Among 13 crystals that contain gallium, one is sought whose maximum zone-centre phonon frequency without LO shift is 389.7 cm⁻¹, within 8.0 cm⁻¹. Each candidate is calculated in turn, using PET-OMat-S+D3(BJ) in UPET.

The table below lists the bulk modulus of each candidate. These values come from earlier calculations.

| candidate | structure | bulk modulus (GPa) |
|---|---|---|
| Y6ScGaN8 | C2/m | 166 |
| GaAuBr4 | C2/m | 14 |
| AlGa4As5 | I-4 | 68 |
| Al4GaAs5 | R3m | 72 |
| Ga2Tl2Se3S | P3m1 | 28 |
| AlGaIn2As4 | P-4m2 | 62 |
| Ga7InTe3Se5 | P3m1 | 28 |
| Al3Ga2As3P2 | Imm2 | 76 |
| GaIn2Se3 | C2/m | 26 |
| AlGa5As2P4 | Cm | 77 |
| Al2Ga5InSb8 | Cm | 50 |
| GaSb3Te5Se | Pm | 33 |
| GaIn5P6 | P3m1 | 67 |

Among crystals that contain gallium, the bulk modulus and the maximum zone-centre phonon frequency without LO shift mostly rise together. So a higher bulk modulus points to a higher maximum zone-centre phonon frequency without LO shift. This guides the next choice.

AlGaIn2As4 is the first candidate. Its maximum zone-centre phonon frequency without LO shift is 353.4 cm⁻¹. This lies below the target. A crystal with a higher bulk modulus is tried next: Al3Ga2As3P2, at 76 GPa. The result is 435.6 cm⁻¹. A straight line through the last two results puts the target at a bulk modulus of about 68 GPa. Of the candidates left, AlGa4As5 comes nearest, at 68 GPa. It gives 350.2 cm⁻¹. The result is too low. The next candidate is Al4GaAs5, with a higher bulk modulus of 72 GPa. It gives 388.5 cm⁻¹. This crystal fits. Four runs were made in all.